There are 12 crystals that contain aluminium. We need one with a formation energy of -0.46 eV/atom within 0.10 eV/atom. Each candidate is run separately with SevenNet-l3i5+D3(BJ) in SevenNet. Candidates and their known mean atomic mass:

```
candidate,mean atomic mass (u)
Al2GaInSbAs3 (Cm),73.13
Al2O3 (C2/m),20.39
Al5InN6 (R3),27.81
YAl2Ga2InN6 (C2),40.10
Al4TeSeS2 (P3m1),47.33
AlSbTeSe2 (R3m),86.86
InAlN2 (P3m1),42.45
BaAl2PbO6 (R32),49.45
Al4GeO8 (C2/m),23.73
LaAlO3 (I4/mcm),42.78
LaAl2BiO6 (P4/mmm),49.78
Al2Cd2Se5 (P-3m1),74.85
```

In earlier results for crystals that contain aluminium, mean atomic mass and formation energy mostly rise together. A higher mean atomic mass points to a higher formation energy. The next candidate is picked on that basis.

First candidate: InAlN2. Its formation energy is -0.65 eV/atom.

Too low. We choose Al4TeSeS2, with a higher mean atomic mass of 47.33 u. It gives -0.65 eV/atom.

Too low, so we look for a higher mean atomic mass. LaAl2BiO6 has 49.78 u. It gives -2.79 eV/atom.

The result for LaAl2BiO6 moved away from the target, against the rule of thumb. The mean atomic mass does not decide alone. The search continues. Being below the target, this calls for a higher mean atomic mass. AlSbTeSe2, at 86.86 u, gives -0.41 eV/atom.

This crystal fits the target -0.46 eV/atom. The search ends here, after four runs.